Finding the biaxial strain in the (001) plane that gives Al3GaSb2As2 (Fmm2) a chosen volume per atom

For Al3GaSb2As2 (Fmm2), the question is which biaxial strain in the (001) plane gives a volume per atom of 26.64 Å³ within 0.03 Å³. It is answered with MACE-MPA-0 calculations, run in MACE 0.3.16. For this question the available settings are -0.8, 0, +0.8 and +1.6 %. No other values can be computed.

The first run, at 0 %, gives 26.45 Å³. It is known that stretching a crystal usually gives it more volume. As the value obtained so far is too low, the search moves to +1.6 %, and the result there is 26.81 Å³. A straight line through the last two runs reaches the target at about +0.84 %. The nearest available setting is +0.8 %, which gives 26.64 Å³. The target, 26.64 Å³, is reached within the tolerance, so the search ends.